# Selection of a crystal of prescribed minimum direct gap from films that contain germanium

Which of 9 films that contain germanium has a minimum direct gap of 5.7 eV (tolerance 0.2 eV)? Candidates are evaluated sequentially with r2SCAN in the unnamed code. For each candidate, the mean nearest-neighbour distance is available from earlier calculations and is given in the table below.

```
candidate          crystal structure    film  mean nearest-neighbour distance (Å)
MgGeO3(0001)                     R-3   9.3 Å                                1.889
Si3Ge2SnC2(11-20)               P3m1   3.6 Å                                2.015
CdGeAs2(110)                   I-42d   8.4 Å                                2.460
HfNiGe(110)             half-Heusler  12.3 Å                                2.464
Si2Ge3C(100)                    Imm2   9.1 Å                                2.052
MgGeN2(11-20)                   P3m1   9.6 Å                                1.850
MgSc2GeO6(010)                P2_1/c   5.3 Å                                1.886
SrGeF6(110)                    Fm-3m  11.9 Å                                1.866
LiGe2N3(110)                  Cmc2_1   4.8 Å                                1.818
```

Earlier results for films that contain germanium show that a larger mean nearest-neighbour distance mostly accompanies a smaller minimum direct gap. This trend guides the choice of candidates.

Starting with CdGeAs2(110), the minimum direct gap is 1.0 eV. The last value lies below the target. Moving to a smaller mean nearest-neighbour distance, SrGeF6(110) (1.866 Å) is calculated, and 5.8 eV is obtained. This is the crystal that was sought, and the search ends.